Which of 12 cadmium vacancies in crystals that contain sulfur has a defect formation energy of 1.887 eV, within 0.040 eV? We answer this one candidate at a time. Each calculation uses MACE-MPA-0+D3(BJ) in MACE 0.3.16.

The table gives the maximum shift of a host atom for each candidate. These values come from earlier calculations.

| candidate | crystal structure | defect | max. shift of a host atom (Å) |
|---|---|---|---|
| Cd4TeSe2S | Pm | Cd vacancy (site 3 of 4), cell of 31 atoms | 0.513 |
| ZnCd5Se5S | Pm | Cd vacancy (site 5 of 5), cell of 23 atoms | 0.315 |
| MnCd4S5 | R3m | Cd vacancy (site 4 of 4), cell of 29 atoms | 0.256 |
| Cd4Hg2Se3S3 | Cm | Cd vacancy (site 4 of 4), cell of 23 atoms | 0.327 |
| ZnCd3S4 | P3m1 | Cd vacancy (site 2 of 3), cell of 31 atoms | 0.243 |
| Cd6TeS5 | P3m1 | Cd vacancy (site 3 of 6), cell of 35 atoms | 0.289 |
| Cd3HgSeS3 | P3m1 | Cd vacancy (next to 4 S), cell of 31 atoms | 0.209 |
| Zn3Cd3TeSe3S2 | P31m | Cd vacancy, cell of 35 atoms | 0.416 |
| CdS | rock salt | Cd vacancy, cell of 31 atoms | 0.114 |
| MgCd3Se2S2 | Cmm2 | Cd vacancy (site 2 of 2), cell of 31 atoms | 0.324 |
| Zn3CdSe2S2 | P3m1 | Cd vacancy, cell of 31 atoms | 0.282 |
| Cd3Se2S | Cm | Cd vacancy (site 4 of 6), cell of 35 atoms | 0.314 |

Earlier results for cadmium vacancies in crystals that contain sulfur show a pattern. Those with a larger maximum shift of a host atom mostly have a lower defect formation energy. This guides the choice.

The search begins with the Cd vacancy in MnCd4S5. It gives 2.857 eV.

This is too high. So a crystal with a larger maximum shift of a host atom comes next. That is the Cd vacancy in Cd4TeSe2S, with a maximum shift of a host atom of 0.513 Å. It gives 1.861 eV.

1.861 eV is close enough to 1.887 eV. So the Cd vacancy in Cd4TeSe2S is the answer, found after two runs.